There are 16 candidates, all films that contain selenium. The goal is an ionisation energy of 3.62 eV, with a tolerance of 0.09 eV. Calculations use LDA in Quantum ESPRESSO 7.5, one crystal at a time.

Each candidate has a mean nearest-neighbour distance from earlier calculations. These are listed below.

| candidate | crystal structure | film | mean nearest-neighbour distance (Å) |
|---|---|---|---|
| Zn3Hg2Te4Se(010) | Imm2 | 6.5 Å | 2.5851 |
| Pb2SeS(110) | P4/mmm | 11.9 Å | 2.7629 |
| SiSe2O6(010) | P2_1/c | 6.5 Å | 1.7533 |
| Zn5Se2S3(11-20) | R3m | 5.7 Å | 2.2786 |
| MgHgSe2(11-20) | P3m1 | 6.4 Å | 2.5269 |
| Si4SeO7(110) | – | 12 Å, Se at the surface | 1.6455 |
| Sc2SeS2(100) | I-4m2 | 7.6 Å | 2.4554 |
| Ag6SeO2(111) | – | 8 Å, Se at the surface | 2.0928 |
| K2Se(111) | antifluorite | 12.9 Å | 3.2163 |
| Pb2TeSe(11-20) | R-3m | 8.8 Å | 2.8775 |
| Fe3Se2S4(001) | – | 8 Å, Se at the surface | 2.1500 |
| ZnCdSe2(11-20) | R3m | 6.1 Å | 2.4237 |
| SnPb4Se5(100) | I4/mmm | 8.5 Å | 2.8123 |
| Pb5SeS4(100) | I4/mmm | 8.3 Å | 2.7261 |
| Cd2TeSe(11-20) | P3m1 | 4.4 Å | 2.5831 |
| Cd2SeS(100) | Pmn2_1 | 6.3 Å | 2.4783 |

Earlier results cover films that contain selenium. In these, the ionisation energy is mostly lower where the mean nearest-neighbour distance is larger. The search uses this as a guide.

Candidate one is Fe3Se2S4(001). Result: 4.99 eV.

The result is too high. Next is Pb2SeS(110), with a larger mean nearest-neighbour distance (2.7629 Å). It gives 4.57 eV.

The result exceeds the target. So the search moves to a larger mean nearest-neighbour distance, picking K2Se(111) (3.2163 Å). The result is 3.61 eV.

This is the crystal that was looked for. The search took three runs.